Setting the band gap of ZnSe (zinc blende) through the share of Zn replaced by Cd

At which share of Zn replaced by Cd does the band gap of ZnSe (zinc blende) reach 0.50 eV, within 0.03 eV? LDA calculations in ABINIT answer this. Calculations are available only at the following settings: 0, 25, 50, 75 and 100 %.

Starting at 100 %, the value comes out as 0.40 eV. Since the first run sat at the edge of the available settings and fell short, the next run uses 50 % from the remaining side. The result is 0.68 eV.

A linear estimate from the last two runs points to about 82 %. The closest setting available is 75 %, which gives 0.56 eV. Between the adjacent settings 75 % and 100 % the result passes through 0.50 eV, but neither setting gives a value within the tolerance. The best available choice is 75 %, at 0.56 eV. The target would be reached at about 84 % on a straight line between the two results.